Task: find the biaxial strain in the (0001) plane at which the mean nearest-neighbour distance of MoP (WC type) reached 2.4532 Å, within 0.0006 Å. Calculations were run with PBE in CP2K. Only the settings -1.5, -1, -0.5 and 0 % were available for runs.

A first calculation at -1 % gave 2.4572 Å.
So far the result was too high. It is known that stretching a crystal usually moves its atoms apart. On that basis -1.5 % was chosen next. It gave 2.4535 Å.
That met the target within the tolerance. The search was closed after two runs.